**Selecting one of the crystals of space group Fmm2 that contain silicon by its density**

Among 12 crystals of space group Fmm2 that contain silicon, we look for one with a density of 8.1 g/cm³ ± 0.3 g/cm³. Candidates are calculated one by one with HSE06 in the unnamed plane-wave code. The following table gives the mean atomic mass, already known, for each candidate.

```
candidate     mean atomic mass (u)
Zr3MoSi2                     70.97
Ta3WSi2                     130.48
Cu2HgSiSe2S2                 72.23
Ta3NbSi2                    115.32
MgCu2SiSe2S2                 50.19
Ta3MoSi2                    115.83
Ti3MoSi2                     49.29
CdCu2SiSe2S2                 61.21
HfTa3Si2                    129.58
TiTa3Si2                    107.81
ZrTa3Si2                    115.04
V3MoSi2                      50.82
```

Earlier results for crystals of space group Fmm2 that contain silicon show that those with a higher mean atomic mass mostly have a higher density. This guides the choice.

1. The first calculation, for HfTa3Si2, gives a density of 13.0 g/cm³.
2. The result lies above the target. A crystal with a lower mean atomic mass comes next, Cu2HgSiSe2S2 (72.23 u), and gives 5.7 g/cm³.
3. This is too low, so the next candidate has a higher mean atomic mass: TiTa3Si2, at 107.81 u. It gives 11.3 g/cm³.

The search is complete without a hit. Its guiding rule, applied to the results, places the mean atomic mass of the wanted crystal between 72.23 u and 107.81 u. All untried candidates fall outside this window. The closest value, 5.7 g/cm³, was found for Cu2HgSiSe2S2.